The search covers 9 films with (11-20) faces. Sought: an electron affinity of 4.023 eV within 0.040 eV, calculated with r2SCAN in GPAW 26.7.0, one candidate per run. Structures: relaxed with PBEsol before these calculations.

Known band gap per candidate, taken from previous calculations:

| candidate | crystal structure | film | band gap (eV) |
|---|---|---|---|
| Al2CO(11-20) | R3m | 9.7 Å | 0.484 |
| LiInS2(11-20) | – | 8 Å, S at the surface | 2.967 |
| GaInAsP(11-20) | P3m1 | 8.1 Å | 1.730 |
| SiGe2Sn(11-20) | P3m1 | 4.1 Å, H-capped | 2.873 |
| GaAlN2(11-20) | P3m1 | 7.9 Å | 2.661 |
| CdSnTeSe(11-20) | R3m | 4.3 Å | 1.747 |
| BaAlSiH(11-20) | P3m1 | 10.8 Å | 0.674 |
| Ga2AsP(11-20) | R3m | 7.8 Å | 1.379 |
| PtTeSe(11-20) | P3m1 | 3.9 Å | 0.486 |

For films with (11-20) faces, band gap and electron affinity have mostly moved in opposite directions in earlier results: a larger band gap, a smaller electron affinity. Candidates are picked accordingly.

Run 1: Al2CO(11-20). Result 4.524 eV.

A larger band gap should lower the result. Candidate Ga2AsP(11-20) (1.379 eV) gives 4.048 eV.

This crystal meets the target within tolerance, found after two runs. End of search.